### Searching gallium-doped crystals for the desired substitution energy

The aim here is to find which of 14 gallium-doped crystals has a substitution energy of −0.91 eV within 0.20 eV, calculating the substitution energy with LDA in VASP 6.6.1 for one candidate at a time.

Earlier calculations give the change in volume per atom of every candidate, and these values are collected in the following table.

| candidate | crystal structure | defect | change in volume (%) |
|---|---|---|---|
| FeCoC2O6 | R-3 | Ga-doped, cell of 40 atoms | 0.10 |
| TiSiO4 | Cmmm | Ga-doped, cell of 24 atoms | −0.32 |
| HfGeO4 | Cmmm | Ga-doped, cell of 24 atoms | 1.12 |
| Ti3Hg | Cu3Au type | Ga-doped, cell of 32 atoms | −1.05 |
| MgZnCd2O4 | P3m1 | Ga-doped, cell of 32 atoms | −1.71 |
| MgZn2CdO4 | Pm | Ga-doped, cell of 32 atoms | −1.59 |
| Al10CoMo | R-3 | Ga-doped, cell of 48 atoms | 1.73 |
| Li4HgRh2Si | R3m | Ga-doped, cell of 32 atoms | 0.86 |
| Si3Sn | R3m | Ga-doped, cell of 28 atoms | −2.08 |
| ZrHf2TiSi8 | Pm | Ga-doped, cell of 24 atoms | 0.46 |
| AlN | wurtzite | Ga-doped, cell of 48 atoms | 0.35 |
| SrLi2GeS4 | I-42m | Ga-doped, +0.8% biaxial strain in the (001) plane, cell of 32 atoms | −0.57 |
| ZnCd3S4 | P3m1 | Ga-doped, −2.4% biaxial strain in the (0001) plane, cell of 32 atoms | 0.80 |
| Al2O3 | C2/m | Ga-doped, cell of 30 atoms | 0.79 |

For gallium-doped crystals, previous results indicate that the substitution energy is mostly higher when the change in volume per atom is larger, and the search made use of this.

For Ga-doped AlN, the first candidate, the calculated substitution energy is 1.90 eV. Since the result lies above the target, the next candidate has a smaller change in volume per atom. It is Ga-doped Ti3Hg, at −1.05 %, and it gives −1.03 eV. The value is close enough to −0.91 eV to identify this crystal as the one sought, after two runs.